This exercise looks for a transverse speed of sound of 3.363 km/s, within 0.100 km/s, among 11 crystals of space group P4/mmm. Candidates are run one after the other with SevenNet-0 in SevenNet.

The mean atomic mass needs no new calculation. Its values for all candidates are:

| candidate | mean atomic mass (u) |
|---|---|
| Sr2TiBiO6 | 53 |
| Pb2SeS | 131 |
| Cs2CaV4O12 | 37 |
| ZrAl2PbO6 | 45 |
| Ba2ZrSnO6 | 58 |
| Ca2MgAsN | 39 |
| BaSrNb2O6 | 51 |
| NaBi | 116 |
| YScN2 | 40 |
| Y2Al8Co | 41 |
| MgZrAl2O6 | 27 |

Earlier results for crystals of space group P4/mmm suggest a rule. Those with a higher mean atomic mass mostly show a lower transverse speed of sound, and this steers the choice.

1. For MgZrAl2O6, the first candidate, the calculation gives 4.842 km/s.
2. This is too high, so the next candidate has a higher mean atomic mass: Sr2TiBiO6, with 53 u. It gives 3.395 km/s.

This is the crystal the search was looking for.